Search for a given maximum zone-centre phonon frequency without LO shift among crystals of space group R-3m

The search looked for a maximum zone-centre phonon frequency without LO shift of 610 cm⁻¹, within 20 cm⁻¹, among 12 crystals of space group R-3m. Each candidate was calculated in turn in VASP 6.6.1 at the r2SCAN level. The mean nearest-neighbour distance of each candidate, known from earlier calculations, was as follows.

| candidate | mean nearest-neighbour distance (Å) |
|---|---|
| InAuO2 | 2.085 |
| ZrRuN2 | 2.199 |
| K4CdAs2 | 2.995 |
| TlBiTe2 | 3.234 |
| CsBiTe2 | 3.345 |
| SiGe | 2.396 |
| TlAsS2 | 2.739 |
| TlSbS2 | 2.877 |
| YGaN2 | 2.258 |
| SnPbTe2 | 3.211 |
| TlBiSe2 | 3.047 |
| TlBiS2 | 2.937 |

For crystals of space group R-3m, earlier results indicated that the maximum zone-centre phonon frequency without LO shift was mostly lower where the mean nearest-neighbour distance was larger. This rule guided the search.

TlBiS2 was calculated first. Its maximum zone-centre phonon frequency without LO shift was 244 cm⁻¹.

Too low. The search moved to a smaller mean nearest-neighbour distance and chose ZrRuN2, at 2.199 Å, which gave 591 cm⁻¹.

The crystal therefore met the requirement, and the search stopped here.